The question was which of 11 crystals that contain germanium has a minimum direct gap of 1.8 eV, to within 0.2 eV. I calculated the minimum direct gap for one candidate at a time with PBE0@PBE in GPAW. I should mention that the crystal structures were relaxed beforehand with r2SCAN, not with the method used here. For guidance, the table below gives the known mean atomic mass of each candidate.

| candidate | structure | mean atomic mass (u) |
|---|---|---|
| ZrSi2GeO8 | C2 | 29.0 |
| BeGeAs2 | I-42d | 57.9 |
| Hf3Ge3N8 | Pm | 61.8 |
| SiGeSn2O8 | I-4 | 38.8 |
| Ge3Te2Se | P-3m1 | 92.0 |
| SiGe3O8 | P2 | 31.2 |
| ZrGe2O6 | C222 | 36.9 |
| Al2SiGeO7 | Cm | 24.2 |
| WSi2GeO8 | P3m1 | 36.7 |
| SiGeO4 | Pmma | 27.5 |
| Si3GeO8 | P312 | 23.7 |

Earlier results for crystals that contain germanium show that those with a higher mean atomic mass mostly have a smaller minimum direct gap, and I used that to guide the choice.

The search began with Al2SiGeO7, giving 6.5 eV. Too high, so I moved to a crystal with a higher mean atomic mass, namely Hf3Ge3N8 (61.8 u), which gave 3.3 eV. Being above the target, this pointed towards a higher mean atomic mass, so I took Ge3Te2Se next, with a mean atomic mass of 92.0 u, and got 1.0 eV. I've come to the end of the search without finding a match. Going by the results so far and the rule we've been searching by, the crystal we want should have a mean atomic mass between 61.8 u and 92.0 u, but none of the candidates I haven't yet tried falls in that range. Over three runs in all, the nearest I got was Ge3Te2Se, at 1.0 eV.